Here's the question: at which biaxial strain in its plane does the maximum zone-centre phonon frequency without LO shift of MgCl2 (single layer) reach 387.36 cm⁻¹, to within 0.70 cm⁻¹? We answer it with PBEsol calculations in VASP 6.6.1. Before guessing, remember that the setting can only be -0.5, 0, +0.5 and +1 %, because those are the runs we are able to do.

At +0.5 %, the first calculation comes out at 391.68 cm⁻¹. Higher than we want. A single run can't show the direction, so we take +1 % next and get 387.43 cm⁻¹. That is within the tolerance, so we stop.